### The biaxial strain in the (100) plane at which NaLiAl2O4 (Pc) reaches a target band gap

We searched for the biaxial strain in the (100) plane at which the band gap of NaLiAl2O4 (Pc) equals 3.98 eV to within 0.02 eV. All runs used PBE as implemented in Quantum ESPRESSO 7.5. Runs can be performed at -2, -1, 0, +1 and +2 %, and at no other setting.

A first calculation at 0 % yielded 4.09 eV. The value was too high, but one run cannot show the direction. We therefore ran a second calculation at +1 % and obtained 3.99 eV. This meets the tolerance. In total, the search required two runs.